This search covers 10 sheets that contain arsenic. The target ionisation energy is 4.928 eV, within 0.100 eV. Candidates are calculated one after the other with HSE06@PBE in GPAW 26.7.0. The crystal structures were relaxed beforehand with r2SCAN+D3(BJ), a different method. Table: band gap for each candidate, from earlier calculations.

\begin{tabular}{lrr}
\hline
candidate & form & band gap (eV) \\
\hline
AsPO4 & single layer & 6.4 \\
As2S3 & 2 layers & 3.0 \\
As2Se3 & 2 layers & 1.2 \\
As2Te3 & single layer & 0.9 \\
SbAsO4 & single layer & 5.1 \\
AsPTe3 & single layer & 0.7 \\
As2O3 & 2 layers & 5.0 \\
GeAsSe & 2 layers & 2.6 \\
B2AsN & 2 layers & 2.5 \\
GeAs & single layer & 2.1 \\
\hline
\end{tabular}

The choice uses a trend seen before in sheets that contain arsenic. Crystals of this kind with a larger band gap mostly have a higher ionisation energy. First candidate: GeAsSe. Its ionisation energy comes out at 6.149 eV. The result is too high. Next is a crystal with a smaller band gap: As2Se3, with 1.2 eV. It gives 5.385 eV. The last result is too high, so the search moves to a smaller band gap. AsPTe3 (0.7 eV) gives 4.699 eV. A linear estimate places the target near a band gap of 0.9 eV. The next candidate is As2Te3 (0.9 eV), the closest of those remaining, with a result of 4.913 eV. This crystal is the one sought. The search ends.